## Screening crystals of space group R3m that contain sulfur for a specified volume per atom

Among 12 crystals of space group R3m that contain sulfur, a volume per atom of 22.67 Å³ (tolerance 0.40 Å³) is sought. Each candidate is calculated in turn with LDA using SIESTA 5.4.2.

Known values of mean atomic mass for the candidates:

\begin{tabular}{lr}
\hline
candidate & mean atomic mass (u) \\
\hline
GeBiSbS4 & 75.94 \\
Cd5TeSe2S2 & 91.17 \\
NbMoS4 & 52.85 \\
Ga2SeS & 62.62 \\
BiSb3Te5S & 124.43 \\
CdPbS2 & 95.93 \\
MgZn3HgS5 & 58.13 \\
TiSeS & 52.97 \\
Zn4CdSe2S3 & 62.81 \\
B2CS & 16.42 \\
GeAs2Te2S2 & 77.40 \\
BiSbS3 & 85.38 \\
\hline
\end{tabular}

In earlier results for crystals of space group R3m that contain sulfur, the volume per atom is mostly larger when the mean atomic mass is higher. This is used to choose the next candidate.

Starting with CdPbS2 gives a volume per atom of 28.18 Å³. Too high. The next choice is Zn4CdSe2S3, whose mean atomic mass is lower at 62.81 u. It yields 21.22 Å³. A linear estimate from the last two results gives a mean atomic mass of about 69.71 u. The closest remaining candidate is GeBiSbS4 (75.94 u), which yields 22.50 Å³. The target value 22.67 Å³ is met by this crystal, and the search stops.